Task: find which of 10 crystals of space group P-62m has a maximum instantaneous d-shell moment of 2.302 μB, within 0.040 μB. Maximum instantaneous d-shell moment calculated one candidate at a time with PBEsol+DMFT in w2dynamics. Geometry from a prior relaxation with PBEsol. The calculations assume a paramagnet at 600 K.

From earlier calculations, maximum lasting d-shell moment is already available for each candidate:

| candidate | max. lasting moment of a d shell (μB) |
|---|---|
| Zr3Al3Ag2Pd | 0.02 |
| Zr3Al3PdRh2 | 0.02 |
| FeNiAs | 1.36 |
| Fe6Ge2B | 1.62 |
| Fe5Co | 0.40 |
| AlFe6Ge2 | 1.37 |
| TiCoGe | 0.24 |
| Fe6SiSn2 | 1.85 |
| FeNiP | 0.98 |
| GaFe6Ge2 | 1.39 |

The choice of candidates relies on earlier results for crystals of space group P-62m, in which a larger maximum lasting d-shell moment has mostly come with a larger maximum instantaneous d-shell moment.

Fe6Ge2B first. Result 2.196 μB.

Below target, so larger maximum lasting d-shell moment next: Fe6SiSn2, maximum lasting d-shell moment 1.85 μB, gives 2.305 μB.

Accepted as the crystal looked for. Total: two runs.